I want to know at what strain along [1-100] under uniaxial stress the volume per atom of GaTlTeSe (P-6m2) comes to 29.78 Å³, within 0.01 Å³, and I determine this from PBE+D3(BJ) calculations run in Quantum ESPRESSO. For this check, calculations are possible at -2.25, -1.5, -0.75 and 0 % only, and I cannot add intermediate settings.

Starting point: 0 %, with a result of 29.81 Å³.

It is known that stretching a crystal usually gives it more volume. The value I have is too high, so I stepped to -0.75 % on the appropriate side and obtained 29.78 Å³.

This value is acceptable, and I stopped the search.